# Matching a wanted band gap within crystals that contain hydrogen

I searched 10 crystals that contain hydrogen for a band gap of 3.712 eV, with a tolerance of 0.100 eV, calculating one candidate at a time with HSE06 in Quantum ESPRESSO 7.5. I took the crystal structures from an earlier relaxation with PBE and did not relax them again.

These are the candidates and their mean atomic mass, which I already had.

```
candidate  structure  mean atomic mass (u)
MgH4Cl2O2       C2/m                  14.6
NaH        rock salt                  12.0
H4NF          P6_3mc                   6.2
SrH2        fluorite                  29.9
YH3        ReO3 type                  23.0
PH4F          P6_3mc                   9.0
RbKH2         P4/mmm                  31.6
MgH2            Pbcn                   8.8
KBH4           F-43m                   9.0
KH         rock salt                  20.1
```

In earlier results for crystals that contain hydrogen, the ones with a higher mean atomic mass mostly had a smaller band gap, which is what I used here.

1. The first candidate is NaH, and its band gap comes out as 4.835 eV.
2. Since the value is too high, the next choice is MgH4Cl2O2, whose mean atomic mass is higher at 14.6 u. The result is 6.807 eV.
3. That result for MgH4Cl2O2 goes against the trend, so the mean atomic mass alone doesn't decide it. I continued from this point. With the value too high, the next candidate is SrH2, with a higher mean atomic mass (29.9 u). It yields 1.763 eV.
4. A linear estimate from the last two results gives a mean atomic mass of roughly 24.0 u, so I went with YH3 (23.0 u), the closest left, and got 3.721 eV.

This is the one, and the search ends here.